We want to find the biaxial strain in the (11-20) plane at which CoPtO2 (R-3m) has a density of 11.68 g/cm³, to within 0.02 g/cm³. The calculations use PET-OMAD-S in UPET 0.3.1. Only the settings -0.75, 0, +0.75 and +1.5 % can actually be computed here.

The first run, at 0 %, gives 11.79 g/cm³.

We are too high at the moment. Recall that stretching a crystal usually lowers its density. Following that, we try +0.75 % next, which gives 11.69 g/cm³. That meets the target, so we stop after two runs.